### Tuning the band gap of GaAs (zinc blende) by share of As replaced by P

For GaAs (zinc blende), the share of As replaced by P is sought at which the band gap equals 1.22 eV to within 0.06 eV. The runs use TASK in GPAW 26.7.0. Before these calculations, the structures were relaxed with PBE. Calculations can be done at 0, 25, 50, 75 and 100 % and at no other setting.

A first calculation at 75 % yields 2.23 eV. This is too high, and one run does not show which way to go, so a second run is made at 100 %. It gives 2.45 eV.

Since the last step moved away from the target, the next run is at 25 %, on the opposite side, and yields 1.62 eV. Since the last step fell short, the next run goes further, to 0 %, and gives 1.23 eV. This is within the tolerance, and the search ends.